This section seeks the strain along [0001] under uniaxial stress that brings the band gap of MgSiSbN (P3m1) to 1.116 eV within 0.010 eV, using a series of TASK calculations in GPAW 26.7.0. The geometries were not optimised in this step, having previously been relaxed with PBEsol. The set of settings at which calculations were possible is limited to -2, 0, +1 and +2 %.

At 0 %, the initial run yields 1.226 eV. This value is too high. Since a single run does not indicate in which direction to proceed, a second calculation is made at +2 %, which yields 1.113 eV. This value meets the target of 1.116 eV within the tolerance, so no further runs are required.